Selection of a crystal by ionisation energy from films that contain tantalum

Among 11 films that contain tantalum, one with an ionisation energy of 6.84 eV, within 0.08 eV, is sought. The ionisation energy is calculated for one candidate after another with HSE06@PBE in GPAW. The geometries were taken from an earlier relaxation with PBE.

Earlier calculations give the following values of the band gap for the candidates.

```
candidate       crystal structure    film  band gap (eV)
TaSi2BiO8(100)              I-4m2   3.4 Å          3.357
Ta2O5(010)                   Pmmn  19.7 Å          2.899
MgTa2O6(001)             P4_2/mnm   9.3 Å          4.613
TaBiO4(110)              I4_1/amd  10.6 Å          4.387
TaGaO4(010)                Pmc2_1  15.0 Å          4.677
MgTaNbO6(100)              P4_2nm   9.5 Å          4.830
YTaO4(100)                  I-4m2   6.0 Å          3.550
TaNO(001)                  P2_1/c   7.7 Å          3.170
LuTaO4(010)                  C2/c  10.9 Å          5.561
TaAlO4(110)                  C2/m  10.9 Å          5.671
TaNbO5(010)                P2_1/m   7.7 Å          4.392
```

It is known from earlier results for films that contain tantalum that the ionisation energy is mostly higher when the band gap is larger. The search is directed accordingly. For MgTaNbO6(100), taken first, the ionisation energy is found to be 9.16 eV. The result exceeds the target, and a candidate with a smaller band gap is therefore chosen, namely TaNO(001) (3.170 eV). It yields 7.57 eV. Since the target has been exceeded, Ta2O5(010) is chosen for its smaller band gap of 2.899 eV, and it gives 6.84 eV. This crystal is therefore the one sought, and the search is ended.